At which pressure does the lattice parameter a of AlB3N4 (Imm2) come to 2.636 Å, within 0.001 Å? The question is addressed by calculations with PET-OMat-S+D3(BJ), carried out in UPET. Calculations are available only at 0, 0.5, 1, 1.5 and 2 GPa, so the question can be answered only for these settings.

Starting at 1 GPa, the calculation returns 2.632 Å.

It is known that pressure usually shortens the lattice parameters. With the current value too low, the search therefore continues at 0.5 GPa, where the result is 2.634 Å.

A straight line through the last two runs reaches the target at about 0.00 GPa. The nearest available setting is 0 GPa, which gives 2.637 Å.

The result is close enough to the target value of 2.636 Å, so the search ends after three runs.